Using UPET with PET-OMAD-S, we locate the biaxial strain in the (001) plane at which Al3In5AsP7 (Cm) reaches a mean nearest-neighbour distance of 2.474 Å to within 0.002 Å. The available settings are limited to -3, -1.5, 0, +1.5 and +3 %.

At +1.5 %, the first calculation yields 2.464 Å. So far the result is too low. From physics, stretching a crystal usually moves its atoms apart. This points to +3 %, and the run gives 2.475 Å. The search therefore ends after two runs, since the result falls within the tolerance. Interpolation between the runs gives about +2.86 % as the setting for exactly 2.474 Å.